**The volume per atom of MgZnO2 (P3m1) as a function of biaxial strain in the (0001) plane**

We searched for the biaxial strain in the (0001) plane that brought the volume per atom of MgZnO2 (P3m1) to 11.51 Å³, to within 0.02 Å³, using LDA calculations in VASP. Only a fixed set of settings was available for the simulations: -3, -1.5, 0, +1.5 and +3 %.

Starting at -3 %, the calculation returned 11.14 Å³. The value so far was too low. Since stretching a crystal usually gives it more volume, the next run used 0 %, which gave 11.46 Å³. The result moved toward the target without reaching it, so the search continued to +1.5 %, which gave 11.57 Å³. In the end the target of 11.51 Å³ was bracketed but not met. The results for the neighbouring settings 0 % and +1.5 % both fell outside the tolerance, with 0 % nearer at 11.46 Å³. Joining them with a straight line gave an estimate of about +0.7 % for the point where the target would be reached.